# Target band gap within crystals that contain germanium: candidate search

Among 10 crystals that contain germanium, one with a band gap of 0.49 eV within 0.10 eV is searched for. Each candidate is calculated in turn with HSE06@PBE using GPAW 26.7.0. Relaxation of the crystal structures had been carried out with r2SCAN in advance.

Each candidate is listed below together with its known mean atomic mass.

```
candidate,structure,mean atomic mass (u)
SiGe2,C2/m,58
SrGeO3,P6_3mc,42
Ge2SnS5O,P1,49
GeSnTeS,R3m,88
NaGeI3,R3m,95
Zn4SiGeSn2N8,P1,44
TlGeI3,cubic perovskite,132
Ge6Sn2TeSe7,Pm,85
Cs4GeSnCl12,R-3m,64
NaGeI3,cubic perovskite,95
```

For crystals that contain germanium, earlier calculations indicate that the band gap is mostly smaller where the mean atomic mass is higher. Candidates are selected with this in mind. The first candidate is Cs4GeSnCl12, with a band gap of 3.70 eV. This is too high, so a crystal with a higher mean atomic mass is taken next: TlGeI3, with 132 u. It gives 0.58 eV. This matches 0.49 eV within the tolerance, so the search is concluded with this crystal.